The elastic constant C44 of crystals of space group P-3m1 and the choice of a candidate

One at a time, candidates from 8 crystals of space group P-3m1 are calculated with SevenNet-0 in SevenNet 0.13.0 until one shows an elastic constant C44 of 87.7 GPa, within 3.0 GPa.

Previous calculations provide the mean nearest-neighbour distance for all candidates.

| candidate | mean nearest-neighbour distance (Å) |
|---|---|
| Cu5Au3Sb8 | 2.7002 |
| TiTl2F6 | 2.1444 |
| HfNbIn2Si2 | 2.8038 |
| Sc2GaInO6 | 2.0856 |
| ScGaAu2Se4 | 2.4946 |
| Ti3SnPb2O9 | 2.1408 |
| Sc2GaN3 | 2.2041 |
| LaScAl2O6 | 1.9471 |

The choice of candidates rests on earlier results for crystals of space group P-3m1: in these, a larger mean nearest-neighbour distance usually comes with a lower elastic constant C44. For HfNbIn2Si2, the first candidate, the calculated elastic constant C44 is 4.8 GPa. The result is too low. The next candidate therefore has a smaller mean nearest-neighbour distance: Sc2GaN3, at 2.2041 Å, which gives 88.3 GPa. The value matches 87.7 GPa within the tolerance, so this is the crystal sought.